## Finding a match for a specified effective hole mass among crystals that contain tin

The goal was to identify which of 12 crystals that contain tin has an effective hole mass of 2.2 mₑ to within 0.1 mₑ. For this purpose, the effective hole mass was calculated with PBE in SIESTA, one candidate after another. The structures entering the calculations were taken from an earlier relaxation with PBEsol.

Earlier calculations provide the band gap for each candidate, and these values are collected in the following table.

```
candidate      structure  band gap (eV)
ZrHfGeSnO8          Pmmm           1.20
ZnSnBi2O6             R3           3.05
Si8Sn3C               Cm           0.31
ZrSn3S8             R-3m           0.60
Ti2GeSnO8           Pmmm           1.28
Ca2Hf4ZnSnO12       Immm           3.25
ZrGe2SnO6           Amm2           1.53
HfGeSn2O8           Pmmm           1.12
Si8SnC3               Cm           0.41
SnSiO4              Cmmm           1.95
TiSnPb2O6         P2_1/c           1.55
ZrHfSn2O6            R3m           2.72
```

Since earlier results for crystals that contain tin show that a larger effective hole mass is mostly found where the band gap is larger, the search was directed accordingly. For the first candidate, ZrHfSn2O6, we obtain an effective hole mass of 0.9 mₑ. This is below the target, so we turned to a crystal with a larger band gap, namely Ca2Hf4ZnSnO12 (3.25 eV), which gives 5.4 mₑ. Going by a linear estimate through the last two results, the target lies at a band gap near 2.87 eV. Among the remaining crystals, ZnSnBi2O6 is closest with 3.05 eV, and it gives 2.2 mₑ. This crystal is therefore the one sought, and the search ended after three runs.